We want to know at which biaxial strain in the (110) plane the density of VAu4 (I4/m) comes to 16.356 g/cm³, allowing 0.030 g/cm³ either way. PBE calculations in VASP 6.6.1 will tell us. In this exercise, calculations are limited to -2.4, -1.2, 0, +1.2 and +2.4 %.

We start at +2.4 % and get 15.910 g/cm³. So far the value is too low. Since stretching a crystal usually lowers its density, the next run uses 0 %, which gives 16.220 g/cm³.

From a straight line through the last two points, the target should lie near -1.1 %. The closest setting we can use is -1.2 %, and there the result is 16.353 g/cm³. That is close enough to the target of 16.356 g/cm³, and we stop after three runs.